Strain along [001] under uniaxial stress required for a target mean nearest-neighbour distance in Mn2Fe2Ni5Pt (P4mm)

Calculations with r2SCAN+rVV10 in the unnamed plane-wave code were used to find the strain along [001] under uniaxial stress at which the mean nearest-neighbour distance of Mn2Fe2Ni5Pt (P4mm) came to 2.4930 Å, to within 0.0005 Å. Runs were available for -1, -0.5, 0, +0.5 and +1 %, and only for these.

The first run, at 0 %, gave 2.4901 Å. The result up to this point was too low, and stretching a crystal usually moves its atoms apart. The search accordingly moved to +0.5 %, where the value was 2.4928 Å. With this the target of 2.4930 Å was met within the tolerance, and the search stopped.